# Single layers screened for a wanted ionisation energy

This section identifies which of 11 single layers has an ionisation energy of 5.84 eV, within 0.10 eV. We calculated candidates one by one with LDA in GPAW 26.7.0.

For each candidate, the band gap is known from earlier calculations, as shown in the following table.

| candidate | band gap (eV) |
|---|---|
| Mg4I3Br5 | 3.828 |
| ZnCd3I8 | 2.172 |
| PbBr2 | 2.562 |
| WMoSeS3 | 1.778 |
| HfSnS4 | 0.161 |
| ZnCd3F8 | 3.669 |
| ZnCd3Br8 | 3.301 |
| Zr2PtSnS8 | 0.838 |
| ZrI2 | 0.427 |
| TaReSe4 | 1.265 |
| ZnCd3Cl8 | 4.005 |

Earlier results for single layers show that those with a larger band gap mostly have a higher ionisation energy. We used this to guide the choice.

The first calculation, for ZnCd3I8, gives 6.27 eV.

The result exceeds the target. WMoSeS3, with its smaller band gap of 1.778 eV, gives 5.88 eV.

It is therefore the crystal we were looking for. The search took two runs.